### Pb5Te4S (I4/mmm): density controlled by pressure

A series of PBE calculations with CP2K was used to identify the pressure at which the density of Pb5Te4S (I4/mmm) comes to 8.197 g/cm³, within 0.030 g/cm³. Calculations are available only at the following settings: 0, 1, 2, 3 and 4 GPa.

The search started at 0 GPa with a result of 7.735 g/cm³. It is known that pressure raises the density. As the value so far was too low, the search moved to 2 GPa, where the result was 8.093 g/cm³. The straight line through the last two points meets the target at roughly 2.6 GPa. We therefore ran 3 GPa, the nearest available setting, and obtained 8.254 g/cm³. Neither 2 GPa nor 3 GPa, although adjacent and bracketing the target of 8.197 g/cm³, yields a result within the tolerance. The closest is obtained with 3 GPa, at 8.254 g/cm³. A linear estimate between the two results gives about 2.6 GPa for the point at which the target would be met.